Finding the biaxial strain in the (001) plane at which Zn3Al2Ge3N8 (Cmm2) reaches a target mean nearest-neighbour distance

The mean nearest-neighbour distance of Zn3Al2Ge3N8 (Cmm2) is to be brought to 1.865 Å, within 0.001 Å. The required biaxial strain in the (001) plane is found by runs with PBEsol, done in VASP. Runs are possible only at 0, +0.75, +1.5 and +2.25 %.

The starting point is 0 %. There, 1.857 Å is found. The present value is too low. The side to search is set by a known relation: stretching a crystal usually moves its atoms apart. Accordingly +0.75 % is used. It yields 1.861 Å. A straight line through the last two runs reaches the target at about +1.50 %. The nearest available setting is +1.5 %. It gives 1.866 Å. The run at +1.5 % gives 1.866 Å. The target is met. The search took three runs.